Among 11 crystals that contain zirconium, we look for one with a formation energy of -0.5496 eV/atom, within 0.0200 eV/atom. Each candidate is calculated in turn, using PBEsol in GPAW. The mean nearest-neighbour distance of each candidate is known from earlier calculations and is listed below.

```
candidate,mean nearest-neighbour distance (Å)
ZrTiPb2O6 (Amm2),2.035
Zr2AlC (P6_3/mmc),2.465
ZrPtSi (P4_222),2.616
Zr2HfSnSe8 (I-4),2.621
ZrTaGe2 (R-3m),2.631
Zr3TaSi3Ge (Pmm2),2.670
ZrFe2Ge2 (I4/mmm),2.433
Zr3Ti3C4 (P3m1),2.168
ZrRuSi (P-62m),2.563
Zr4AlIn (P-6m2),2.853
Zr3HfSi8 (Amm2),2.565
```

Among crystals that contain zirconium, a larger mean nearest-neighbour distance has mostly gone together with a higher formation energy in earlier results, and we use this to choose.

We calculate ZrTaGe2 first and obtain -0.4006 eV/atom.

To bring the value down, we pick Zr3HfSi8, whose mean nearest-neighbour distance of 2.565 Å is smaller. This yields -0.7384 eV/atom.

From a straight line through the last two results, the target should lie at a mean nearest-neighbour distance of about 2.602 Å. Among the remaining crystals, ZrPtSi is closest with 2.616 Å. Its result is -0.5439 eV/atom.

So this crystal is the answer, matching -0.5496 eV/atom closely enough.